Adjusting biaxial strain in the (001) plane to reach a target density in Al4AsP3 (Amm2)

Target for this search: a density of 2.78 g/cm³ for Al4AsP3 (Amm2), within 0.01 g/cm³, set by choosing the biaxial strain in the (001) plane. The runs are done with PW91 in ABINIT 10.8.3. For now, the runs are limited to the settings -3.6, -2.4, -1.2 and 0 %.

The search begins at 0 %, which gives 2.67 g/cm³. So far the result is too low. It is known that stretching a crystal usually lowers its density. Following this, the search moves to -1.2 % and obtains 2.70 g/cm³. From the last two runs, a straight line puts the target at about -4.4 %. Closest to that is -3.6 %, with a result of 2.78 g/cm³. That is close enough to 2.78 g/cm³, and the search stops after three runs.

For reference, all runs carried out so far are collected here in the order they were made.

```
strain (%),density (g/cm³)
0,2.67
-1.2,2.70
-3.6,2.78
```